# Crystals that contain lead: screening for a target mean nearest-neighbour distance

This entry records a search among 14 crystals that contain lead for one with a mean nearest-neighbour distance of 2.74 Å, to within 0.04 Å. Candidates are calculated one after another using vdW-DF-C09 in SIESTA.

The following table gives the known mean atomic mass of each candidate.

| candidate | structure | mean atomic mass (u) |
|---|---|---|
| Ba2ZrPbO6 | P4/mmm | 67 |
| SnPbSb2 | R3m | 142 |
| Ge5Pb3 | R3m | 123 |
| ZrTi2Pb3O9 | Pmm2 | 64 |
| CdPbTeSe | P-6m2 | 132 |
| LiPbN | P4_2/mmc | 76 |
| PbSnS2 | P4/mmm | 98 |
| PbTiO3 | cubic perovskite | 61 |
| HgMo4Pb | C2/m | 132 |
| SiSn4Pb3 | Cm | 141 |
| SrPbCl4 | P4/nmm | 73 |
| PbH2 | Pnma | 70 |
| Ba2TiPbO6 | Fm-3m | 63 |
| Cs3Sn2PbBr9 | P-3m1 | 104 |

The choice is guided by a trend seen in earlier results for crystals that contain lead: where the mean atomic mass is higher, the mean nearest-neighbour distance is mostly larger as well. Starting with PbH2, the result was 2.02 Å. As the value is too low, the search moved to a higher mean atomic mass, choosing HgMo4Pb (132 u). The calculation gave 2.73 Å. This identifies the crystal in question, and no further candidates were examined.